Goal: a density of 6.63 g/cm³ (tolerance 0.02 g/cm³) for AlIn5N6 (R3), by adjusting the biaxial strain in the (0001) plane. Method: PBE in VASP 6.6.1. My runs are restricted to a fixed set of settings, namely -3.6, -2.4, -1.2 and 0 %.

I started at 0 % and obtained 6.31 g/cm³. The value so far is too low. Since stretching a crystal usually lowers its density, I moved to -2.4 %, which gave 6.52 g/cm³.

From a straight line through the last two runs I expected the target near -3.7 %. The run at -3.6 %, the nearest setting, gave 6.63 g/cm³. At -3.6 % I obtained 6.63 g/cm³, which meets the target. In total I needed three runs.